## The transverse strain of HfWO4 (P2_1/c) as a function of strain along [010] under uniaxial stress

Using LDA in VASP, we look for the strain along [010] under uniaxial stress at which HfWO4 (P2_1/c) reaches a transverse strain of −0.223 %, allowing a deviation of 0.040 %. We cannot choose the setting freely, because runs are possible only at -1, -0.5, +0.5 and +1 %.

Our first run is at −0.5 %. It gives 0.201 %. Our current result is too high. We know from physics that a crystal that is stretched in one direction usually shrinks across it. This points to +1 % as the next setting, and the calculation gives −0.437 %. A linear estimate based on the last two runs places the target at roughly +0.50 %. At +0.5 %, the closest setting we can use, the result is −0.222 %. Since this lies within the tolerance, no further runs are needed. In total the search took three runs.